The question was at which share of Ga replaced by Al the density of Ga4SbAs2P (P-42m) reaches 4.442 g/cm³, within 0.070 g/cm³. We answered it with PBE calculations in VASP. Only the settings 0, 25, 50, 75 and 100 % were available for the runs.

The search began at 50 %. The result was 4.214 g/cm³. The value was below the target. Since the direction was not yet known, we tried 25 % next and got 4.574 g/cm³. No setting met the target. 25 % and 50 % are neighbours among the available settings and their results bracket 4.442 g/cm³, but neither was within the tolerance. The closest was 25 %, with 4.574 g/cm³. A straight line between the two results reaches the target at about 34 %.